**The effective electron mass of crystals that contain nitrogen: a search for a target value**

The task is to find, among 11 crystals that contain nitrogen, one whose effective electron mass equals 0.18 mₑ within 0.03 mₑ. Calculations with GLLB-SC in GPAW are done one candidate at a time. Before these calculations, all structures were relaxed with HSE06.

We begin with known results. Earlier calculations provide the band gap of each candidate, as listed below.

```
candidate     structure  band gap (eV)
GaN         zinc blende          3.005
Si3Ge3N8             C2          4.883
Y2C3N6             C2/m          4.975
Mg3BN3           P4/mmm          1.855
SiGe2Sn3N8           Cm          1.814
ZnCN2              R-3m          3.639
Hf2CN4            P-3m1          4.203
Si3Sn3N8           Imm2          3.174
SrCa2AsN         P4/mmm          1.754
AlN            wurtzite          6.545
Si3Ge3N8             R3          4.990
```

Earlier results suggest a rule that holds for crystals that contain nitrogen. Where the band gap is larger, the effective electron mass is mostly larger as well. We follow this rule in choosing candidates.

The first candidate is Y2C3N6. Its effective electron mass comes out as 0.94 mₑ.

The value is too high. A smaller band gap is called for, so SiGe2Sn3N8 comes next (1.814 eV). The result is 0.18 mₑ.

The result matches the target of 0.18 mₑ. This crystal is the one sought.